Among 15 crystals that contain copper, we look for a mean nearest-neighbour distance of 1.67 Å, within 0.03 Å. The mean nearest-neighbour distance of each candidate is calculated in turn, with r2SCAN in the unnamed code. We do know one thing in advance: the mean atomic mass of each candidate, listed below.

| candidate | structure | mean atomic mass (u) |
|---|---|---|
| SrCu3O4 | Cmmm | 42.78 |
| NiCuSeS | P3m1 | 58.32 |
| Zr2Cu | I4/mmm | 82.00 |
| Cu3Au5Sn8 | C2/m | 132.82 |
| GaCuSiO4 | Cc | 32.19 |
| Cu2Pt | cubic Laves | 107.39 |
| Ti6TaCu4Mo | I4/mmm | 68.19 |
| TiAlNiCu | F-43m | 49.27 |
| CuPd3Sn2Bi2 | Pmm2 | 129.77 |
| Al2NiCu | Heusler | 44.05 |
| ZnCuO2 | R3m | 40.23 |
| Cu3Pd | I4/mmm | 74.26 |
| CdCu2SiS4 | Pmn2_1 | 49.48 |
| Sr2InCu3O7 | Pmmm | 45.59 |
| Cs2InCuO2 | C2/m | 79.36 |

Among crystals that contain copper, a higher mean atomic mass has mostly gone with a larger mean nearest-neighbour distance in earlier results. This tells us where to look first. We begin with Cu3Au5Sn8, which gives 2.70 Å. Since we are above the target, we move to a lower mean atomic mass. The candidate is GaCuSiO4 (32.19 u), and it gives 1.69 Å. This crystal is the one we were looking for, since its result lies within the tolerance of the target.